### Finding the share of Si replaced by Al at which HfTiSi4 (C2/m) reaches the wanted lattice parameter b

We look for the share of Si replaced by Al at which HfTiSi4 (C2/m) has a lattice parameter b of 3.604 Å, within 0.002 Å. All runs use r2SCAN in the unnamed plane-wave code. Calculations can be run at 0, 4.17, 6.25 and 12.5 % and at no other settings.

We start at 6.25 % and obtain 3.616 Å. Too high. One point gives no direction, so the second run is at 0 %, giving 3.598 Å.

Since the target falls between 0 % and 6.25 %, we try 4.17 % and get 3.609 Å. The target of 3.604 Å lies between the results for 0 % and 4.17 %, which are neighbouring settings, but neither result is within tolerance. The closest is 4.17 %, with 3.609 Å. A straight line between the two results reaches the target at about 2.3 %.